Which of 10 films with (11-20) faces that contain sulfur had an ionisation energy of 4.31 eV, to within 0.06 eV, was determined by calculating one candidate at a time with PBE in the unnamed code.

The mean nearest-neighbour distance of each candidate was known from earlier calculations and is listed in the table below.

| candidate | crystal structure | film | mean nearest-neighbour distance (Å) |
|---|---|---|---|
| Sn2SeS(11-20) | R-3m | 8.4 Å | 2.697 |
| CdS(11-20) | wurtzite | 4.2 Å | 2.477 |
| MgZnSeS(11-20) | P3m1 | 8.1 Å | 2.383 |
| Ga2S3(11-20) | R-3c | 6.2 Å | 2.314 |
| ZnHg4S5(11-20) | R3m | 8.3 Å | 2.452 |
| Cd3Hg2SeS4(11-20) | R3m | 6.4 Å | 2.525 |
| Pb4SeS3(11-20) | R-3m | 6.4 Å | 2.769 |
| ZnHg2SeS2(11-20) | P3m1 | 4.2 Å | 2.416 |
| MgS2(11-20) | R-3m | 21.9 Å | 2.262 |
| In4CdAs4S(11-20) | R3m | 6.5 Å | 2.615 |

Since earlier results for films with (11-20) faces that contain sulfur had mostly paired a larger mean nearest-neighbour distance with a lower ionisation energy, this relation was used to pick the next candidate.

1. The first candidate, Ga2S3(11-20), gave an ionisation energy of 6.17 eV.
2. The result exceeded the target, and Pb4SeS3(11-20), whose mean nearest-neighbour distance was 2.769 Å, was chosen for its larger mean nearest-neighbour distance. It gave 4.29 eV.

This crystal met the tolerance, and the search stopped after two runs.